## A target electron affinity among films with (11-20) faces

Which of 9 films with (11-20) faces has an electron affinity of 4.119 eV, within 0.040 eV? The electron affinity is calculated for one candidate at a time with PBE+D3(BJ) in VASP. The structures used here come from an earlier relaxation with r2SCAN. The following table gives the band gap of the candidates. The values come from earlier calculations.

```
candidate         crystal structure    film  band gap (eV)
AlGaInAs3(11-20)               P3m1   6.2 Å            0.4
Cd2PI(11-20)                   P3m1   8.7 Å            1.4
Al5SbAs3P(11-20)                R3m   6.1 Å            0.2
Hg3TeS2(11-20)                 P3m1   6.6 Å            0.8
In5Sb2P3(11-20)                 R3m   8.7 Å            1.0
KSrCO3F(11-20)                P-6m2  13.1 Å            3.6
GaAs(11-20)                wurtzite   6.1 Å            0.9
InN(11-20)                 wurtzite   3.6 Å            1.1
Al4GaSb5(11-20)                 R3m   4.3 Å            1.4
```

Among films with (11-20) faces, a larger band gap has in earlier results mostly gone together with a smaller electron affinity. The search draws on this tendency.

1. The search starts with AlGaInAs3(11-20). The result is 4.678 eV.
2. This is too high, so a crystal with a larger band gap comes next. It is In5Sb2P3(11-20), with a band gap of 1.0 eV, and it gives 3.897 eV.
3. The straight line through the previous two results points to a band gap of about 0.8 eV. The nearest candidate left is Hg3TeS2(11-20), whose band gap is 0.8 eV. The result is 4.488 eV.
4. Too high a result points to a crystal with a larger band gap. The choice is GaAs(11-20), with 0.9 eV. It yields 4.422 eV.

The search ends without a match. On the results so far and the rule that guided the search, the wanted crystal should have a band gap between 0.9 eV and 1.0 eV. None of the untried candidates lies in that range. The closest result was that of In5Sb2P3(11-20), at 3.897 eV.